## Finding the thickness of a film with (110) faces at which WSiGe (I4mm) reaches a target surface energy

Target: a surface energy of 2.15 J/m² ± 0.01 J/m² for WSiGe (I4mm). Runs with PBEsol in Quantum ESPRESSO 7.5 vary the thickness of a film with (110) faces until the target is met. Runs are possible only at 4.6, 6.9, 9.2 and 11.5 Å.

Starting at 6.9 Å, the calculation returns 2.21 J/m². The value is too high. To learn which way it moves, we run at 4.6 Å as well and obtain 2.15 J/m². The value falls within the tolerance. No further run is needed.